## Among crystals that contain oxygen, a crystal with a given mean nearest-neighbour distance

To find which of 15 crystals that contain oxygen reaches a mean nearest-neighbour distance of 2.173 Å within 0.020 Å, calculations with PET-MAD-S 1.6+D3(BJ) in UPET are made candidate by candidate. Listed below is the mean atomic mass of every candidate, which is known in advance.

| candidate | structure | mean atomic mass (u) |
|---|---|---|
| ZrTiPb2O6 | Imm2 | 65 |
| ZrTiO4 | P2_1 | 34 |
| Hf3SnO8 | P-4m2 | 65 |
| TaVWMoO11 | R3m | 46 |
| Ba2ZrTiO6 | Fm-3m | 51 |
| Bi2O3 | Fdd2 | 93 |
| CdMoTeO6 | P-42_1m | 48 |
| LaIO | P4/nmm | 94 |
| Y2O3 | R-3c | 45 |
| RuO4 | P-43n | 33 |
| ZnSnO2 | P4/nmm | 54 |
| InCuO2 | P6_3/mmc | 53 |
| AlGaO3 | R3m | 29 |
| Si3GeO8 | C2/m | 24 |
| SiO2 | C222_1 | 20 |

Among crystals that contain oxygen, a higher mean atomic mass has mostly gone with a larger mean nearest-neighbour distance in earlier results, and this guides the search. To begin with, AlGaO3 is calculated and yields 1.845 Å. That is too low, so a crystal with a higher mean atomic mass comes next: ZnSnO2, whose mean atomic mass is 54 u. It gives 2.049 Å. Since the result is too low, the next candidate has a higher mean atomic mass. This is ZrTiPb2O6, at 65 u, and it gives 2.029 Å. For ZrTiPb2O6, the result moved away from the target, against the rule of thumb, so the mean atomic mass is evidently not all that counts. The search goes on. With the result below the target, Bi2O3 is chosen for its higher mean atomic mass of 93 u. It gives 2.181 Å. Since this is within the tolerance of the target value, this crystal is the one that was looked for, found after four runs.